At which biaxial strain in the (0001) plane does CaMg2Sb2 (P-3m1) reach a density of 3.963 g/cm³, within 0.008 g/cm³? We settle this with MS2 calculations done in VASP 6.6.1. We can run the calculation at -1.5, -0.75, 0, +0.75 and +1.5 %, but not at settings between these values.

The first run, at 0 %, gives 3.885 g/cm³. Our current value was too low. Physics helps here: stretching a crystal usually lowers its density. That fixes the side of the next setting, −1.5 %, and the run there gave 3.965 g/cm³. The value is within the tolerance, and we stopped the search at this point, after two runs in total.